## K5AuI2O2 (Pbam): pressure required for a target lattice parameter a

At what pressure does the lattice parameter a of K5AuI2O2 (Pbam) come to 6.87 Å, within 0.01 Å? This is settled by calculations with PET-OMat-S+D3(BJ) in UPET 0.3.1. Calculations are available only at 0, 1, 2 and 4 GPa.

The initial run at 0 GPa yields 7.17 Å.
The value so far is too high. Since pressure usually shortens the lattice parameters, the next setting is 1 GPa, which gives 7.07 Å.
Since the last step fell short in the right direction, the next run goes on to 2 GPa and gives 6.99 Å.
A linear estimate from the last two runs puts the target near 3.5 GPa. The closest setting available is 4 GPa, which gives 6.87 Å.
The run at 4 GPa, with 6.87 Å, meets the target of 6.87 Å.